The aim was to find which of 9 crystals that contain oxygen had a band gap of 1.0 eV, within 0.1 eV. The band gap was calculated for one candidate at a time with PBE in GPAW 26.7.0. The candidates, with their formation energy from earlier calculations, were as follows.

```
candidate,structure,formation energy (eV/atom)
Mg3ZnGe4O12,C2,-1.956
Ni2TeO,P2_1/m,-0.194
Ba3Nb2PbO9,P-3m1,-2.620
MgZnSn2O6,Pmc2_1,-1.741
HfTiSi2N4O2,P1,-1.669
Ta3WO8,Cmmm,-2.363
Bi6Sb2AsPCl2O8,P1,-0.921
Na6AgAuO2,Fm-3m,-0.752
CaHfTa2O8,P2,-3.080
```

For crystals that contain oxygen, a higher formation energy had mostly gone with a smaller band gap in earlier results, and this was used to decide which candidate to try.

The first candidate was CaHfTa2O8, with a band gap of 4.1 eV.

Since the value exceeded the target, Bi6Sb2AsPCl2O8, with its higher formation energy of −0.921 eV/atom, was taken next, giving 1.0 eV.

That result was within the tolerance, and the search among the crystals ended with this one.